Adjusting biaxial strain in the (0001) plane to obtain a given mean nearest-neighbour distance for Zn2SeS (P3m1)

This section determines the biaxial strain in the (0001) plane at which Zn2SeS (P3m1) attains a mean nearest-neighbour distance of 2.395 Å, within 0.001 Å, using Stillinger-Weber calculations carried out in LAMMPS 22 Jul 2025. Calculations are available at -1, 0, +1 and +2 % and at no other settings.

The search opens with a run at +1 %, which gives 2.389 Å. With the current result too low, the next step follows from the fact that stretching a crystal usually moves its atoms apart. That step is +2 %, and its value is 2.395 Å. Here the result agrees with the target of 2.395 Å to within the tolerance, and the search closes after two runs.